Which of 11 films with (10-10) faces that contain oxygen comes to a band gap of 2.4 eV, give or take 0.1 eV? To find out, PBE calculations in the unnamed code are run for one candidate at a time. Values of the mean nearest-neighbour distance from earlier calculations are available for all candidates and are shown below.

```
candidate           crystal structure                     film  mean nearest-neighbour distance (Å)
Mg2CdO3(10-10)                  P-3m1                    8.1 Å                                2.011
MgZn3Cd2O6(10-10)                   –  10 Å, Cd at the surface                                1.986
LaCuO2(10-10)                    R-3m                    6.7 Å                                1.893
MgCdO2(10-10)                    R-3m                    3.6 Å                                2.089
SiO2(10-10)                    P3_121                   15.9 Å                                1.601
MgZn3CdHgO6(10-10)                  –  10 Å, Hg at the surface                                1.973
MgZn3CdGeO6(10-10)                  –  10 Å, Ge at the surface                                1.977
Ti2O(10-10)                 CdI2 type                   12.9 Å                                2.091
Ag2O(10-10)                 CdI2 type                   11.1 Å                                2.251
V2Tl4O7(10-10)                  P-3m1                   10.5 Å                                1.986
Zn4CdO5(10-10)                      –  14 Å, Cd at the surface                                1.997
```

Within films with (10-10) faces that contain oxygen, previous results suggest that a larger mean nearest-neighbour distance usually comes with a smaller band gap, so the mean nearest-neighbour distance serves as a guide.

1. The first candidate is Mg2CdO3(10-10), with a calculated band gap of 0.0 eV.
2. That is too low, so a crystal with a smaller mean nearest-neighbour distance is chosen next: SiO2(10-10), whose mean nearest-neighbour distance is 1.601 Å. It gives 2.5 eV.

This meets the target of 2.4 eV within the tolerance, so this crystal is the match, after two runs.